**Search over biaxial strain in the (001) plane for a given Sommerfeld coefficient of Fe3Ni (C2/m)**

Task: set the biaxial strain in the (001) plane so that the Sommerfeld coefficient of Fe3Ni (C2/m) is 15.2 mJ/(K²·mol of atoms), within 0.1 mJ/(K²·mol of atoms). Method: PBEsol+DMFT. Program: w2dynamics. Before these calculations, the structures had been relaxed with PBEsol. The DMFT results are for the paramagnetic state at 600 K. The choice of setting is limited to -1.6, -0.8, 0, +0.8 and +1.6 %.

First run at 0 %. Result: 14.7 mJ/(K²·mol of atoms).

The value is too low. One run does not show the direction. A second run at +0.8 % gives 15.2 mJ/(K²·mol of atoms). This matches 15.2 mJ/(K²·mol of atoms) within the tolerance. The search stops after two runs.